### A search among crystals that contain chromium for a given elastic constant C12

The aim of this search is to find which of 12 crystals that contain chromium has an elastic constant C12 of 49.2 GPa, within 5.0 GPa. The elastic constant C12 is calculated for one candidate at a time with PET-OMat-S in UPET. Earlier calculations provide the volume per atom for every candidate, as set out in the following table.

```
candidate  structure  volume per atom (Å³)
CrGaCo2      Heusler                11.705
CrCdTeSe         R3m                29.707
HfTa2CrN4       P3m1                12.979
NbCrAlC       P6_3mc                13.102
Cr3Fe3Ge2      P-6m2                12.126
VCr3Te6          R-3                24.843
Ti2TaCrC2   P6_3/mmc                12.450
KYCr2O6       P4/mmm                11.283
CrCoIrPb       F-43m                15.660
MnCrBi2        P-3m1                23.331
TiVCrN3         P3m1                 9.023
CrInFeO4         R3m                12.557
```

For crystals that contain chromium, a larger volume per atom has mostly been accompanied by a lower elastic constant C12 in earlier results. This relation is used to direct the search. The first candidate is VCr3Te6, whose elastic constant C12 comes out as 25.4 GPa. The last result is too low, so a crystal with a smaller volume per atom was taken next: MnCrBi2, with a volume per atom of 23.331 Å³. It gave 49.3 GPa. As this agrees with the target of 49.2 GPa, the crystal in question is the one sought, found after two runs.